The task is to pick out, from 10 crystals of two elements, a crystal whose band gap is 3.61 eV within 0.10 eV. Candidates are run one after another with PBEsol+U in VASP. Before starting, the mean atomic mass of each crystal is available, as follows.

```
candidate	mean atomic mass (u)
GeO2 (Fd-3m)	35
CuCl (wurtzite)	49
GdAg (CsCl type)	133
TiO2 (Fd-3m)	27
SnO2 (Fd-3m)	50
CdS (wurtzite)	72
SiO2 (Fd-3m)	20
MnAl (CsCl type)	41
FeO (R-3m)	36
SrEu (Cmmm)	120
```

Within crystals of two elements, earlier results suggest that a higher mean atomic mass mostly means a smaller band gap. Candidates picked with that in mind.

First candidate: FeO, band gap 0.00 eV. Since the last result is too low, tried SiO2 (a lower mean atomic mass, 20 u) and got 5.48 eV. The last two results, joined by a straight line, meet the target at a mean atomic mass of about 25 u. Of the remaining crystals, TiO2 (27 u) is closest. It gives 3.62 eV. This is the crystal sought (target 3.61 eV). Search stopped after three runs.